**Search over pressure for a target lattice parameter c in Ti4CoIr7 (C2/m)**

The target is a lattice parameter c of 8.7904 Å for Ti4CoIr7 (C2/m), within 0.0050 Å. To find the pressure that gives it, runs with PBEsol in the unnamed code were made. For this search, the permitted settings are 0, 2.5, 5 and 10 GPa and no others.

The search begins at 0 GPa, which gives 8.8158 Å.

It is known that pressure usually shortens the lattice parameters. As the current value is too high, the next setting is 2.5 GPa, and it gives 8.7896 Å. With this, the search is complete after two runs.